Search for the isotropic strain that gives AlN (wurtzite) the wanted width of the top valence band

Calculations with LDA (unnamed code) were used to establish which isotropic strain brings the width of the top valence band of AlN (wurtzite) to 2.38 eV, with a tolerance of 0.01 eV. At 0, +0.6, +1.2, +1.8, +2.4 and +3 %, and at no other setting, runs could be performed.

The search begins at +1.8 %, where the result is 2.35 eV. To see which way to move from a value that is too low, the setting is changed to +0.6 %, where the result is 2.41 eV. Joining the last two runs by a straight line gives an estimate of about +1.20 %, and the closest setting that can be used, +1.2 %, gives 2.38 eV. With this value inside the tolerance, the search is complete.